# Picking out a crystal with the right volume per atom from crystals that contain gallium

The task is to pick, from 12 crystals that contain gallium, a crystal whose volume per atom is 10.90 Å³, give or take 0.60 Å³. Each candidate is calculated in turn with PBEsol, using the unnamed plane-wave code.

The following table gives the mean atomic mass of each candidate. These values are known before the search begins.

```
candidate            mean atomic mass (u)
Hf2GaC (P6_3/mmc)                     110
VGa (Cmcm)                             60
Zn3Ga3SbAs2S3 (Cm)                     64
EuAlGa2Pt (Imm2)                      103
InGaZnO4 (Imma)                        45
Ga7BN8 (Pm)                            38
Al3Ga2InAs2P4 (Cm)                     51
AlGaInSb2P (C222_1)                    81
AlGa2InSb2As2 (Pm)                     84
AlGa4Sb4N (R3m)                        81
HfZn3AlGa2 (C2/m)                      77
GdY3Ga4O12 (Pm)                        45
```

Among crystals that contain gallium, a higher mean atomic mass mostly goes together with a larger volume per atom, as earlier results show. This gives us a useful hint for choosing the next candidate.

We start with AlGaInSb2P, whose volume per atom comes out as 27.42 Å³.

The result is above the target. Moving to a lower mean atomic mass leads to Ga7BN8, whose mean atomic mass is 38 u. The calculation gives 10.54 Å³.

This matches the target of 10.90 Å³, so this crystal is the one we were looking for. The search took two runs.